## Searching crystals that contain antimony for a wanted band gap

Among 8 crystals that contain antimony, we want one whose band gap comes to 1.350 eV, within 0.030 eV. The calculations use G0W0@PBE in VASP, one candidate at a time. Before these calculations, the crystal structures had been relaxed with a different method, PBEsol. The mean atomic mass is already known for every candidate. Here it is:

```
candidate     structure  mean atomic mass (u)
AlGaSbAs           Pmm2                    73
CaLiSb           P4/nmm                    56
VFeSb      half-Heusler                    76
Al4Sb3As          P-43m                    69
Al2InSbP2          P3m1                    59
Al4Bi2SbP          Pmm2                    85
AlGa3Sb4             Cm                    90
LiBeSb           P6_3mc                    46
```

We can use a trend seen in earlier results for crystals that contain antimony. Those with a higher mean atomic mass mostly have a smaller band gap, which tells us where to look.

For VFeSb, the first one we try, the band gap is 0.463 eV. Too low. So we look for a lower mean atomic mass and choose CaLiSb, at 56 u. Its result is 1.705 eV. The linear estimate from the last two results is a mean atomic mass of about 62 u. Among those left, Al2InSbP2 is nearest at 59 u, and its result is 1.245 eV. This search ends without finding the crystal we wanted. According to the results so far and the rule we used to choose candidates, its mean atomic mass should lie between 56 u and 59 u. None of the untried candidates has a mean atomic mass in that range. Over all three runs, the closest result was the one for Al2InSbP2, at 1.245 eV.